Target: a minimum direct gap of 0.546 eV, give or take 0.040 eV. Candidates: 9 films that contain aluminium. Method: LDA in SIESTA, one crystal per run. Known mean nearest-neighbour distances of the candidates, from earlier calculations:

| candidate | crystal structure | film | mean nearest-neighbour distance (Å) |
|---|---|---|---|
| Al2Ga4Sb3As3(11-20) | – | 8 Å, Sb at the surface | 2.47 |
| AlGaAsN(11-20) | P3m1 | 3.5 Å | 1.95 |
| Al2Ga2In2As3P3(100) | – | 8 Å, P at the surface | 2.41 |
| AlGaInAs3(100) | – | 8 Å, As at the surface | 2.47 |
| Al2Ga2In2Sb3As3(100) | – | 8 Å, Sb at the surface | 2.51 |
| AlP(11-20) | wurtzite | 9.7 Å | 2.33 |
| Al2S3(10-10) | R-3c | 5.2 Å | 2.20 |
| AlGa2As3(11-20) | – | 8 Å, As at the surface | 2.43 |
| Al4PN3(11-20) | P3m1 | 6.5 Å | 1.88 |

Among films that contain aluminium, a larger mean nearest-neighbour distance has mostly gone with a smaller minimum direct gap in earlier results, so the search uses that.

First candidate: AlGaAsN(11-20). Its minimum direct gap comes out at 2.134 eV. Too high. So next a crystal with a larger mean nearest-neighbour distance: Al2Ga2In2Sb3As3(100), whose mean nearest-neighbour distance is 2.51 Å. It gives 0.524 eV. Al2Ga2In2Sb3As3(100): 0.524 eV, on target. In total, two runs.